The task: find, among 10 crystals that contain aluminium, a crystal whose density equals 4.620 g/cm³ to within 0.200 g/cm³. PBE calculations in VASP handle one candidate at a time.

For each candidate, the mean atomic mass is already known:

```
candidate           mean atomic mass (u)
Zn2AlCu3 (P4/mmm)                     58
Al2BP3 (Pm)                           26
AlAuO2 (P6_3/mmc)                     64
AlSb3P4 (Pmm2)                        65
AlAgPtRu (F-43m)                     108
Al4CuRh (P4/mmm)                      46
AlGa5Sb3As3 (P3m1)                    80
TiAlIr (I4mm)                         89
Ta4Al8Cu3Pt (Immm)                    83
Ti2AlN (P6_3/mmc)                     34
```

We let earlier results guide the choice: for crystals that contain aluminium, the density is mostly higher where the mean atomic mass is higher. Ta4Al8Cu3Pt comes first. Its density is 8.742 g/cm³. The value lies above the target, so the next candidate has a lower mean atomic mass: Zn2AlCu3 at 58 u, giving 7.339 g/cm³. Too high, so we turn to a lower mean atomic mass and pick Ti2AlN (34 u). The result is 4.281 g/cm³. Fitting a straight line to the last two results places the target at a mean atomic mass of about 37 u. Al4CuRh, at 46 u, is the closest of those left, and its result is 4.517 g/cm³. With this the target 4.620 g/cm³ is reached, and this crystal is our answer. The search uses four runs.